The task is to find which of 16 films that contain oxygen has an electron affinity of 4.060 eV, within 0.200 eV. The electron affinity is calculated for one candidate at a time with LDA in CP2K 2026.2.

For each candidate, the mean nearest-neighbour distance is available from earlier work and is summarised here.

```
candidate         crystal structure                     film  mean nearest-neighbour distance (Å)
Cu6Ag2SeO3(0001)                  –  12 Å, Se at the surface                                 1.92
AlGaCu2O4(10-10)              P-3m1                   10.1 Å                                 1.85
MgSnO3(0001)                    R-3                   18.8 Å                                 2.00
Al5GaO9(0001)                     –  13 Å, Ga at the surface                                 1.83
Ti2SO3(001)                       –    9 Å, S at the surface                                 1.89
CaMoO4(001)                  I4_1/a                    5.7 Å                                 1.86
ZnO(110)                zinc blende                    6.4 Å                                 1.89
TiO2(100)                      Pbcn                    6.8 Å                                 1.82
CaMgZnO3(001)                     –   9 Å, Ca at the surface                                 2.10
MgO(110)                zinc blende                    9.6 Å                                 1.93
Ti3SO5(001)                       –   14 Å, S at the surface                                 1.86
LaYO3(11-20)                   P3m1                    5.7 Å                                 2.18
MgZn2CdO4(010)                 Amm2                    7.9 Å                                 1.90
SiGeO4(001)                  P2_1/c                    9.3 Å                                 1.72
ZrTiO4(001)                    P2/c                    5.2 Å                                 1.90
CaSnO3(10-11)                   R-3                    9.1 Å                                 2.04
```

For films that contain oxygen, previous results indicate that the electron affinity is mostly smaller when the mean nearest-neighbour distance is larger. This is used to order the candidates.

The first calculation, for Ti3SO5(001), yielded 5.442 eV.

Too high. Following the rule of thumb, MgSnO3(0001) was chosen next for its larger mean nearest-neighbour distance of 2.00 Å, and it gave 3.217 eV.

Drawing a straight line through the previous two results pointed to a mean nearest-neighbour distance of about 1.95 Å. Among those left, MgO(110) (1.93 Å) was closest. Its result was 2.898 eV.

The result for MgO(110) moved away from the target, contrary to the rule of thumb. The mean nearest-neighbour distance is evidently not the sole factor. The search continues. As the value is too low, the search moved to a smaller mean nearest-neighbour distance, choosing Ti2SO3(001) (1.89 Å). The calculation gave 5.332 eV.

The value lies above the target. The next calculation was for Cu6Ag2SeO3(0001), which has a larger mean nearest-neighbour distance (1.92 Å), and the result was 4.134 eV.

The result matches the target of 4.060 eV, so this is the crystal that was looked for. The search took five runs.